The question is which of 14 crystals that contain samarium has a Young's modulus of 141.21 GPa, within 4.00 GPa. The Young's modulus is calculated for one candidate at a time with MACE-MPA-0 in MACE 0.3.16.

From earlier calculations, the formation energy of each candidate is already known:

\begin{tabular}{lrr}
\hline
candidate & structure & formation energy (eV/atom) \\
\hline
SmTiSO2 & P4/mmm & -2.5226 \\
SmGa2FeNi & I-4m2 & -0.4016 \\
SmAuSi & P4/nmm & -0.6604 \\
PaBa2SmO6 & Fm-3m & -3.4378 \\
LaSmCuO4 & I4mm & -2.7817 \\
LaSm & R-3m & 0.0046 \\
SmGd & NiAs type & -0.0065 \\
SmFeNiSn2 & I-4m2 & -0.2878 \\
SmYCuO4 & I4mm & -2.7928 \\
SmNiPtSi2 & I4mm & -0.8702 \\
SmY & NiAs type & -0.0082 \\
SmHfSi & I4/mmm & -0.5923 \\
SmYAu2Bi4 & P4mm & -0.5512 \\
LaSmPt2Rh2 & Imm2 & -0.9177 \\
\hline
\end{tabular}

For crystals that contain samarium, earlier results show that those with a higher formation energy mostly have a lower Young's modulus. That helps decide which candidate to try next.

The first candidate is SmFeNiSn2, with a Young's modulus of 35.60 GPa.

Since the result is too low, I moved to a crystal with a lower formation energy, namely PaBa2SmO6 (-3.4378 eV/atom), which gives 149.04 GPa.

That is too high, so the next candidate should have a higher formation energy: SmYCuO4, with -2.7928 eV/atom. It gives 150.04 GPa.

Against the trend, SmYCuO4 ends up further from the target. That means the formation energy does not account for everything. Since the result is too high, I moved to a crystal with a higher formation energy, namely SmTiSO2 (-2.5226 eV/atom), which gives 138.90 GPa.

That is within tolerance, so this crystal is the answer to the search.